Selecting among films with (100) faces by minimum direct gap

Calculations with GPAW at the PBEsol level are applied to 12 films with (100) faces, one at a time, to find a crystal whose minimum direct gap is 2.879 eV within 0.090 eV. Earlier calculations provide the mean nearest-neighbour distance for every candidate, as summarised below.

| candidate | crystal structure | film | mean nearest-neighbour distance (Å) |
|---|---|---|---|
| SrCaTi2O6(100) | I-42m | 8.1 Å | 1.9842 |
| BaClF(100) | P4/nmm | 4.3 Å | 2.6946 |
| Sc2GeTe4(100) | I-4m2 | 8.8 Å | 2.7867 |
| K3AuGe4(100) | Pmmn | 6.6 Å | 2.7572 |
| KAg2SbTe4(100) | I-42m | 7.3 Å | 2.7833 |
| ZrS2(100) | Pca2_1 | 12.8 Å | 2.4611 |
| Ga2InSbAs2(100) | Imm2 | 8.4 Å | 2.5155 |
| BaCdAsF(100) | P4/nmm | 13.1 Å | 2.6332 |
| GaInSeS(100) | Pmn2_1 | 5.8 Å | 2.3847 |
| TaPO5(100) | P4/nmm | 12.9 Å | 1.6323 |
| Zn2CdSeS2(100) | I-4m2 | 9.9 Å | 2.3520 |
| Zn2HgSeS2(100) | Imm2 | 5.9 Å | 2.3345 |

The choice of candidates was guided by earlier results for films with (100) faces, in which a larger mean nearest-neighbour distance is mostly accompanied by a smaller minimum direct gap.

The search starts with Zn2CdSeS2(100), for which the calculation gives 1.712 eV.

Too low a result leads next to SrCaTi2O6(100), whose mean nearest-neighbour distance of 1.9842 Å is smaller, and the calculation gives 2.481 eV.

Because the last value is too low, TaPO5(100) is chosen next for its smaller mean nearest-neighbour distance of 1.6323 Å, yielding 2.868 eV.

This crystal is therefore the one that was sought, and the search ended there.